Choosing among crystals that contain oxygen by their minimum direct gaps

Which of 14 crystals that contain oxygen has a minimum direct gap of 4.7 eV, within 0.2 eV? The minimum direct gap is calculated with DD-r2SCANH in VASP, one candidate at a time. The structures used here come from an earlier relaxation with HSE06.

The following table gives the known mean atomic mass for each candidate.

\begin{tabular}{lr}
\hline
candidate & mean atomic mass (u) \\
\hline
BaTaNO2 (P4mm) & 73 \\
YTaO4 (P2/c) & 56 \\
SiPb6O8 (F-43m) & 93 \\
LaCuO2 (R-3m) & 59 \\
KTaO3 (Cmmm) & 54 \\
BiVO4 (I4\_1/amd) & 54 \\
Mg2GeO4 (I-42d) & 26 \\
MgSiO3 (Cmcm) & 20 \\
SrZnO2 (R-3m) & 46 \\
BaZnO2 (R-3m) & 59 \\
CaZnO2 (R-3m) & 34 \\
TaNb3Ga4O16 (C2) & 41 \\
SnO2 (Fd-3m) & 50 \\
SiO2 (P3\_221) & 20 \\
\hline
\end{tabular}

The choice is guided by earlier results for crystals that contain oxygen, in which a higher mean atomic mass mostly comes with a smaller minimum direct gap. The search starts with SrZnO2, which gives 5.7 eV. Since the value is too high, we choose YTaO4, whose mean atomic mass is higher, at 56 u. Its result is 7.1 eV. With YTaO4, the value moved away from the target instead of towards it. This shows that the mean atomic mass does not settle the matter alone, and the search continues. Since the value is too high, we choose SiPb6O8, whose mean atomic mass is higher, at 93 u. Its result is 4.1 eV. Since the value is too low, we choose BaTaNO2, whose mean atomic mass is lower, at 73 u. Its result is 3.2 eV. This runs against the rule of thumb: BaTaNO2 takes us further from the target. Other factors besides the mean atomic mass play a part, so the search goes on. To bring the value up, we pick a crystal whose mean atomic mass is lower: LaCuO2, at 59 u. The result is 4.8 eV. No further crystals need to be checked, since this one is within the tolerance of the target.